Matching a target density of states near the Fermi level within a set of crystals that contain tantalum

The question addressed is which of 13 crystals that contain tantalum reaches a density of states near the Fermi level of 0.72 states/eV per atom, within 0.06 states/eV per atom. The density of states near the Fermi level is obtained candidate by candidate from PBE calculations in GPAW. For all candidates, the mean atomic mass is available in advance, as shown below.

| candidate | mean atomic mass (u) |
|---|---|
| HfTaSnC (Pmm2) | 122.54 |
| Ta3As5 (Pmmm) | 114.68 |
| TaV (Cmmm) | 115.95 |
| TaVC (P3m1) | 81.30 |
| Ta2GeSn (P3m1) | 138.31 |
| TaSi3C4 (Cm) | 39.16 |
| BaTaInSi2 (Cmmm) | 97.85 |
| TiTa3 (Cmmm) | 147.68 |
| TiTaAl6 (P4/mmm) | 48.84 |
| Zr2HfTaGe4 (Pmmm) | 104.05 |
| TiTaNbN3 (Imm2) | 60.62 |
| TaW4CN4 (P-6m2) | 98.43 |
| TiTaNb2Si4 (Pmm2) | 65.87 |

Among crystals that contain tantalum, a higher mean atomic mass has in earlier results mostly gone with a higher density of states near the Fermi level, and the selection is guided accordingly.

The first calculation, for TiTa3, gives 1.67 states/eV per atom.

The value is above the target. A lower mean atomic mass is therefore sought, and TaVC (81.30 u) is calculated next, giving 0.39 states/eV per atom.

According to a linear estimate based on the last two results, the target corresponds to a mean atomic mass of about 98.41 u. TaW4CN4, at 98.43 u, is the closest candidate remaining and gives 0.38 states/eV per atom.

Contrary to expectation, the result for TaW4CN4 moves away from the target. Since the mean atomic mass does not account for everything, the search is continued. As the result falls short of the target, the next candidate should have a higher mean atomic mass. HfTaSnC, at 122.54 u, is chosen and yields 0.68 states/eV per atom.

This result matches the target within the tolerance, so the crystal is the one being looked for. The search required four runs.